**Search for the share of V replaced by Cr that gives V (bcc) the wanted volume per atom**

The aim is to find the share of V replaced by Cr at which V (bcc) has a volume per atom of 11.5 Å³ (within 0.1 Å³), using SCAN calculations carried out with VASP. Only the settings 0, 25, 50 and 75 % were accessible in the calculations.

The search begins at 0 %, where the result is 13.1 Å³. At the outermost setting the value already exceeded the target, which leaves settings on one side only. Of these, 50 % is run next, with a result of 12.0 Å³. From a straight line through the two most recent results, the target should be met at roughly 73 %. At 75 %, the nearest available setting, the result is 11.5 Å³. Thus 75 % is the setting sought, with 11.5 Å³, reached in three runs.